For Se (P3_221), the task is to locate the share of Se replaced by S that gives a band gap of 1.54 eV, with a tolerance of 0.06 eV. The runs are done with PBE+D3(BJ) in the unnamed plane-wave code. The calculations can only be run at the following settings: 0, 33.3, 66.7, 83.3 and 100 %.

A first calculation at 66.7 % yields 1.36 eV.

Too low, then. To learn which way to go, a second run is made at 100 %, and it gives 1.76 eV.

A straight line through the last two runs reaches the target at about 82 %. The nearest setting available is 83.3 %, which gives 1.55 eV.

The result therefore meets the target of 1.54 eV within the tolerance, and we end the search.

The following table summarises the runs made, keeping the order in which they were done.

```
share replaced (%)  band gap (eV)
66.7                         1.36
100                          1.76
83.3                         1.55
```